Finding the pressure that gives CaGa2 (P6_3/mmc) a wanted lattice parameter c

Question: at what pressure is the lattice parameter c of CaGa2 (P6_3/mmc) equal to 7.382 Å, within 0.008 Å? Method: PET-MAD-S 1.6 calculations with UPET. The choice is limited to 0, 0.5, 1 and 2 GPa, the only settings at which runs can be made.

We start at 0 GPa and get 7.431 Å. The current value is too high. Since pressure usually shortens the lattice parameters, we choose 1 GPa, and the result is 7.342 Å.

A straight line through the last two runs reaches the target at about 0.55 GPa. The nearest available setting is 0.5 GPa, which gives 7.385 Å. That is close enough to 7.382 Å, so we stop.

Here are all the runs from this text, in the order they were carried out.

| pressure (GPa) | c (Å) |
|---|---|
| 0 | 7.431 |
| 1 | 7.342 |
| 0.5 | 7.385 |